**Screening crystals that contain aluminium for a target maximum zone-centre phonon frequency without LO shift**

The task is to find, among 10 crystals that contain aluminium, a crystal whose maximum zone-centre phonon frequency without LO shift is 849.47 cm⁻¹ within 20.00 cm⁻¹. We use PET-MAD-S 1.6+D3(BJ) in UPET and calculate one candidate after the other. We already know the mean atomic mass of all candidates. They are listed below.

```
candidate,structure,mean atomic mass (u)
AlGa2Sb3,Imm2,89
AlInSbAs,R3m,85
Al5SbAs3P,R3m,51
Al4GaN5,R3m,25
Al5InP6,C222,36
Al2SeS,R3m,41
Al4Se3S,P3m1,47
InAlN2,P4/mmm,42
AlB5PN5,Cm,15
GaAlAs2,R3m,62
```

Earlier results for crystals that contain aluminium show that those with a higher mean atomic mass mostly have a lower maximum zone-centre phonon frequency without LO shift. We use this to guide the choice.

The first candidate is GaAlAs2, and its maximum zone-centre phonon frequency without LO shift comes out as 368.59 cm⁻¹.

The value is too low, so we choose Al4GaN5, which has a lower mean atomic mass of 25 u. The calculation gives 856.98 cm⁻¹.

That meets the target of 849.47 cm⁻¹ within the tolerance, so this is the crystal we wanted.